**Finding the biaxial strain in the (001) plane that gives TiRu2W (P4/mmm) a chosen density**

For TiRu2W (P4/mmm), the question is which biaxial strain in the (001) plane gives a density of 12.488 g/cm³, with a tolerance of 0.020 g/cm³. The runs use PBE in Quantum ESPRESSO. Calculations are available only at -4.5, -3, -1.5 and 0 %.

A first run at 0 % yields 12.196 g/cm³. So far the value is too low. It is known that stretching a crystal usually lowers its density, and this points to −1.5 % as the next setting. The calculation there gives 12.351 g/cm³. The last two runs, joined by a straight line, point to about −2.8 %. The nearest setting on offer is −3 %. It gives 12.484 g/cm³. This meets the target of 12.488 g/cm³ within the tolerance, which ends the search.